## A target formation energy among crystals that contain gallium

There are 12 crystals that contain gallium to choose from, and the target is a formation energy of -0.5491 eV/atom, within 0.0800 eV/atom. Each candidate gets its own PBEsol calculation in the unnamed plane-wave code. Known values of mean atomic mass for all candidates are collected below.

| candidate | structure | mean atomic mass (u) |
|---|---|---|
| InGaZnO4 | R3m | 45 |
| Ga2InSbAs2 | P3m1 | 88 |
| Ta2GaC | R3m | 111 |
| AlGaInSb3 | P6_3mc | 96 |
| Ga2In3As5 | R3m | 86 |
| GaIn2Sb2As | Imm2 | 103 |
| YGaO3 | R-3c | 41 |
| NbGaCo2 | P4/mmm | 70 |
| Sc2GaInN4 | R-3m | 41 |
| Al5Ga3Sb4As4 | Cm | 71 |
| ScGa2InO6 | P1 | 40 |
| Sr4Al3GaGe4 | P-6m2 | 66 |

For crystals that contain gallium, earlier calculations suggest that the formation energy is mostly higher when the mean atomic mass is higher. The choice of candidates follows that trend.

1. The first candidate is GaIn2Sb2As, and its formation energy comes out as -0.1051 eV/atom.
2. Too high, then. Next is Ga2InSbAs2, whose mean atomic mass of 88 u is lower, and it yields -0.1390 eV/atom.
3. Above the target, then. Next in line is Al5Ga3Sb4As4, chosen for its lower mean atomic mass of 71 u, and it gives -0.0693 eV/atom.
4. With Al5Ga3Sb4As4, the value drifts away from the target despite the rule of thumb. So mean atomic mass is only part of the picture, and the search carries on. Since the value is above the target, Sr4Al3GaGe4 follows, its mean atomic mass of 66 u being lower. It returns -0.5139 eV/atom.

This is the crystal the search was looking for, found after four runs.